Question: which of these 11 crystals of space group P3m1 that contain oxygen reaches an electronic permittivity of 6.993, within 0.100? We answer it with PBEsol in VASP, one candidate per run.

Earlier calculations give the minimum direct gap of each candidate. The table lists them.

| candidate | minimum direct gap (eV) |
|---|---|
| Mg4SiSnO8 | 2.93 |
| ScBiO3 | 1.34 |
| YAlO3 | 3.05 |
| Zn4SiGeO8 | 1.88 |
| LuAlO3 | 3.15 |
| La2YAlO6 | 2.86 |
| AlAgO2 | 1.91 |
| ZrHfTiPb3O9 | 2.79 |
| CaMgZnO3 | 1.80 |
| ScGa2InO6 | 1.96 |
| MgBeO2 | 4.49 |

Earlier results for crystals of space group P3m1 that contain oxygen show a pattern. Those with a larger minimum direct gap mostly have a lower electronic permittivity. This guides our choice.

The search begins with MgBeO2, which gives 3.128.

The value is below the target. So the next crystal should have a smaller minimum direct gap. Zn4SiGeO8 has 1.88 eV, and it gives 3.960.

This is too low. So we pick a crystal with a smaller minimum direct gap: ScBiO3, with 1.34 eV. It gives 7.055.

This is the crystal we were looking for.